At which thickness of a film with (101) faces does the mean nearest-neighbour distance of Th2Al (I4/mcm) reach 3.0420 Å, within 0.0010 Å? We answer this with PET-MAD-S 1.6 calculations in UPET. Our setup supports runs at 6.7, 9, 11.2 and 13.5 Å only.

The first run, at 13.5 Å, gives 3.0619 Å. Because the first run already sits at an extreme setting and its value is too high, the search can only move in one direction. The next run takes 11.2 Å and yields 3.0535 Å. We keep the direction and extend the step to 9 Å. The result is 3.0426 Å. With the result inside the tolerance around the target of 3.0420 Å, the search finishes after three runs.